The target is a longitudinal speed of sound of 2.8 km/s, within 0.2 km/s. There are 12 crystals of space group R-3m to choose from. Each is calculated in turn with MACE-MPA-0 in MACE.

Earlier calculations give the volume per atom of each candidate. The table lists these values.

\begin{tabular}{lr}
\hline
candidate & volume per atom (Å³) \\
\hline
Zr2HfNbO8 & 11.1 \\
LuYHg6 & 23.4 \\
Ti5SnN8 & 11.3 \\
Cu3AuO2 & 14.3 \\
Pb5Te4Se & 34.3 \\
Zr3HfS8 & 18.5 \\
TaCu & 15.3 \\
Hf5C4N & 12.4 \\
RbLi6BiO6 & 11.5 \\
Cd2PI & 26.2 \\
NaSbS2 & 23.5 \\
AuAsO2 & 15.1 \\
\hline
\end{tabular}

Earlier results for crystals of space group R-3m show a trend. Those with a larger volume per atom mostly have a lower longitudinal speed of sound. We use this to guide the choice. The search begins with NaSbS2. Its longitudinal speed of sound is 4.4 km/s. Too high. A crystal with a larger volume per atom is next. Cd2PI has 26.2 Å³ and gives 3.2 km/s. Since the value is too high, we move to a larger volume per atom. The candidate is Pb5Te4Se (34.3 Å³), which gives 2.9 km/s. With 2.9 km/s, Pb5Te4Se meets the target. In total, three runs were made.